### Finding the pressure that gives MnNiSb (half-Heusler) a target change in volume per atom

Target: a change in volume per atom of -3.4 % for MnNiSb (half-Heusler), give or take 0.4 %. The setting to find is the pressure. Calculations are done with PBEsol in Quantum ESPRESSO 7.5. The available settings are 5, 10, 15 and 20 GPa. There are no runs at any other setting.

At 20 GPa, the result is -11.2 %. We started at one end of the settings and landed too low. So the search continues on the only side left, with 15 GPa, giving -9.0 %. A straight line through the last two runs reaches the target at about 2.3 GPa. The nearest available setting is 5 GPa, which gives -3.6 %. This lies within the tolerance of the target, and the search is done.